For MgGaInO4 (R3m), the biaxial strain in the (0001) plane is sought at which the mean nearest-neighbour distance equals 1.9650 Å, within 0.0006 Å. Calculations with LDA, carried out in VASP 6.6.1, provide the answer. It should be understood that results can be obtained solely at -1.6, -0.8, 0, +0.8 and +1.6 %.

A first calculation at 0 % yields 1.9687 Å. The value obtained so far is too high. Since stretching a crystal usually moves its atoms apart, the next run is made at -1.6 %, which gives 1.9585 Å. Drawing a straight line through the two most recent results, one expects the target at roughly -0.58 %. At -0.8 %, the nearest setting to this, the value is 1.9647 Å. It agrees with the target of 1.9650 Å within the tolerance, which concludes the search.